The aim is to find the biaxial strain in the (010) plane at which MoB (Cmcm) has a mean nearest-neighbour distance of 2.075 Å, to within 0.001 Å. Each trial setting is calculated with OFR2 using VASP. Runs are available at -0.5, 0, +0.5 and +1 % and at no other settings.

At 0 %, the starting point, the calculation yields 2.082 Å. The value obtained so far is too high. Since stretching a crystal usually moves its atoms apart, the next run uses -0.5 %, which gives 2.075 Å. With this result inside the tolerance, we stop after two runs.